Finding the biaxial strain in the (0001) plane at which Zn2CdS3 (R3) reached a chosen volume per atom

I wanted to know at which biaxial strain in the (0001) plane the volume per atom of Zn2CdS3 (R3) would come to 21.76 Å³, within 0.06 Å³. This was worked out with PBE calculations in VASP. Calculations could be done only for the settings -2, -1, 0, +1 and +2 %, and no values between or beyond these were available.

The first run, at +1 %, gave 22.35 Å³.

At this point the value was too high. From physics, stretching a crystal usually gives it more volume. Following this, 0 % was run next and gave 22.06 Å³.

The last two runs, joined by a straight line, pointed to about -1.0 %. Since the nearest available setting was -1 %, the run was made there. It gave 21.76 Å³.

This met the target of 21.76 Å³ within the tolerance, so the search was complete.